Searching among films with (11-20) faces for a given ionisation energy

Our search covers 16 films with (11-20) faces. The target is an ionisation energy of 5.53 eV with a tolerance of 0.07 eV. Each step is one calculation with HSEsol in VASP 6.6.1. These results rest on structures relaxed with PBE, which is another method than the one used here. Earlier calculations give the band gap of each candidate. The table below lists these values.

```
candidate          crystal structure              film  band gap (eV)
Al2AsP(11-20)                    R3m             4.0 Å          2.806
ZnTe(11-20)                 wurtzite             8.7 Å          2.792
Si3SnC4(11-20)                   R3m             6.4 Å          1.248
AlB2P3(11-20)                   P3m1             3.4 Å          2.259
PbSnS2(11-20)                   R-3m             4.2 Å          2.080
Al3As2P(11-20)                  P3m1             4.0 Å          2.757
CdS(11-20)                 NiAs type            11.5 Å          2.264
HgSnPN(11-20)                   P3m1             7.9 Å          1.272
B2PN(11-20)                      R3m             5.8 Å          2.017
BaYbPBr(11-20)                   R3m             4.4 Å          1.894
AlGa2Sb2As(11-20)               P3m1             4.3 Å          1.941
AlIn2As3(11-20)                 P3m1             4.3 Å          2.316
Al4SbAs2P(11-20)                 R3m            10.2 Å          1.073
SiGe(11-20)                    P-3m1  11.9 Å, H-capped          1.499
Sn2SeS(11-20)                   R-3m             8.4 Å          1.403
CsNaF2(11-20)                   R-3m             5.7 Å          5.599
```

For films with (11-20) faces, earlier results suggest a pattern. Where the band gap is larger, the ionisation energy is mostly higher as well. We let this guide the search.

We begin with AlIn2As3(11-20). Its ionisation energy comes out as 5.77 eV.

The value is above the target. We therefore choose AlGa2Sb2As(11-20), which has a smaller band gap of 1.941 eV, and obtain 5.57 eV.

That is close enough to 5.53 eV, and the search ends with this crystal.